## Volume per atom across crystals that contain lead: a search for a target value

The target is a volume per atom of 30.16 Å³, with a tolerance of 0.70 Å³. We compute candidates from 10 crystals that contain lead one after the other, using r2SCAN in VASP 6.6.1.

The following table gives the known mean atomic mass of each candidate:

```
candidate	structure	mean atomic mass (u)
NaHfNbPbO6	F-43m	60
ZrTiSnPbO6	Imm2	56
BaSrPb4	P2_1/m	176
Pb2Sb2O7	Fd-3m	70
Ba2Sn3PbO9	P4/mmm	65
HgPbSe	P4/nmm	162
Si8Pb5C	R3m	91
Li2CdPb	P-6m2	83
BaSn2PbO6	Amm2	68
BaTiPbO4	I4mm	65
```

The choice follows a trend seen in earlier results for crystals that contain lead. Those with a higher mean atomic mass mostly also have a larger volume per atom.

Candidate one is NaHfNbPbO6, which yields 13.19 Å³. The result lies below the target. We move to a higher mean atomic mass and choose HgPbSe (162 u), which yields 29.10 Å³. The last two results define a line that meets the target at a mean atomic mass of roughly 169 u. We choose BaSrPb4, with 176 u, and get 36.53 Å³. After three runs, we stop the search. Judging from the results and the rule that guides the search, the wanted crystal has a mean atomic mass between 162 u and 176 u. No remaining candidate has a mean atomic mass in this interval. Of the computed crystals, HgPbSe comes closest, with 29.10 Å³.